# Finding the share of W replaced by Re at which WSeS (P-6m2) reaches a target density

The question: at which share of W replaced by Re does the density of WSeS (P-6m2) reach 9.014 g/cm³, within 0.020 g/cm³? We answer it with PBE+D3(BJ) calculations in VASP. The setting is limited to a fixed set. It can take 0, 50, 75 and 100 %, and nothing in between.

The first run is at 0 %. It gives 8.780 g/cm³. As the first run was made at an end of the range and fell short, there is just one direction left to explore. Trying 50 % gives 9.018 g/cm³. This is within the tolerance. The search ends after two runs. For exactly 9.014 g/cm³, interpolation gives a setting of about 49.2 %.